For Mg3ZnO4 (Pmmm), we search for the share of Mg replaced by Cd that yields a mean nearest-neighbour distance of 2.207 Å, allowing a deviation of 0.030 Å. Each trial is a calculation with r2SCAN in VASP 6.6.1. The calculations, however, can only be carried out at 0, 33.3, 66.7 and 100 %, and at no other settings.

At 0 %, the initial run gives a value of 2.098 Å. An extreme setting was used for the first run, and the value it produced is too low. This leaves settings on one side only, and the natural next step is 66.7 %. That run gives 2.259 Å. From the last two points, a straight line hits the target at about 45 %. Running at 33.3 %, as close as the settings allow, yields 2.122 Å. The search ends without a suitable setting. The results for the neighbouring settings 33.3 % and 66.7 % lie on either side of the target of 2.207 Å, but neither falls within the tolerance. The closer of the two is 66.7 %, with 2.259 Å, and a straight line between the two results would reach the target at about 54 %.